The question considered here is at which share of Ge replaced by C the lattice parameter a of SiGeO4 (C222_1) reaches 7.0738 Å, to within 0.0400 Å. It is answered by calculations with PBE in the unnamed code. Calculations can be performed only at the following settings: 0, 25, 50, 75 and 100 %.

The first run, at 0 %, gives 7.1790 Å. The first run used a setting at one end of the available range, and its result was too high. Only settings on one side therefore remain, and the next run uses 50 %, which gives 6.6181 Å. The runs at 0 % and 50 % enclose the target. At 25 %, lying between these settings, the value is 6.9664 Å. Between the adjacent settings 0 % and 25 % the result passes the target of 7.0738 Å, yet neither falls within the tolerance. Interpolating linearly gives about 12 % as the point where the target would be reached. Of the two, 0 % comes closest, at 7.1790 Å.